We determine the pressure at which the band gap of Ba3ZrTi2O9 (P4mm) reaches 1.83 eV within 0.01 eV, using PBEsol calculations in VASP 6.6.1. The accessible settings are limited to 0, 5, 10 and 15 GPa.

At 5 GPa, the initial calculation yields 1.85 eV. This is too high, and one run does not indicate the direction, so a second run at 15 GPa follows. It gives 1.94 eV. The wrong direction was taken last time. A run at 0 GPa returns 1.83 eV. Agreement with the target of 1.83 eV is within the tolerance, which concludes the search after three runs.